At what biaxial strain in the (001) plane does SnPbO3 (I4/mcm) reach a minimum direct gap of 1.752 eV, within 0.030 eV? To find out, I run calculations with vdW-DF-cx in SIESTA. The crystal structures had been relaxed with HSE06 before these calculations. Runs are possible only at the following settings: -1.5, -0.75, 0, +0.75 and +1.5 %.

First run: at 0 %, the value is 1.894 eV. Too high so far. Since a single run gives no direction, a second one follows at -1.5 %, with 2.164 eV.

The straight line through the two latest points crosses the target at roughly +0.79 %. At +0.75 %, the nearest setting, the value is 1.769 eV. That is close enough to the target of 1.752 eV, and the search stops after three runs.